Searching crystals that contain indium for a target mean nearest-neighbour distance

We search 11 crystals that contain indium for one with a mean nearest-neighbour distance of 2.7769 Å, within 0.0400 Å, computing candidates one by one with PET-OMat-S in UPET. The table below lists the mean atomic mass of each candidate, which is already known.

```
candidate	structure	mean atomic mass (u)
In3Ag5	Amm2	110.48
InGeBiTe4	I-4m2	129.55
Li2In	Cmcm	42.90
Ga5InN6	P3m1	45.62
LiInTe2	R3m	94.24
AlIn3Bi2Sb2	Cm	129.12
InMo7	Im-3m	98.31
Al2InAsN2	P3m1	45.29
InNi2Sn	Heusler	87.73
AlIn3As3P	R3m	78.40
AlIn6As5N2	Cm	79.89
```

Among crystals that contain indium, a higher mean atomic mass has mostly gone with a larger mean nearest-neighbour distance in earlier results, and the search uses this as a guide.

First up is AlIn3Bi2Sb2: 2.8202 Å. Above target, so we choose a lower mean atomic mass. In3Ag5 (110.48 u) gives 2.9585 Å. The result of In3Ag5 moved away from the target, against the rule of thumb, so mean atomic mass is not all that counts. The search continues. With the result too high, we turn to LiInTe2, which has a lower mean atomic mass (94.24 u). Result: 2.7620 Å. That matches the target of 2.7769 Å, and the search among crystals stops here.